Calculations with PET-OMAD-S in UPET 0.3.1 are used to identify the biaxial strain in the (001) plane that brings the isotopically pure lattice thermal conductivity at 300 K of LiSiBO4 (I-4) to 19.03 W/(m K), within 0.40 W/(m K). For this purpose, computations are limited to the values -0.8, 0, +0.8 and +1.6 %.

An initial calculation at 0 % yields 21.53 W/(m K). This value is too high, and a single run does not indicate in which direction to proceed. A second run is therefore made at +1.6 %, giving 16.60 W/(m K). The last two runs, joined by a straight line, indicate the target at roughly +0.81 %. The closest setting that can be used is +0.8 %, where the result is 19.05 W/(m K). The target is thereby reached within the tolerance, and the search closes after three runs.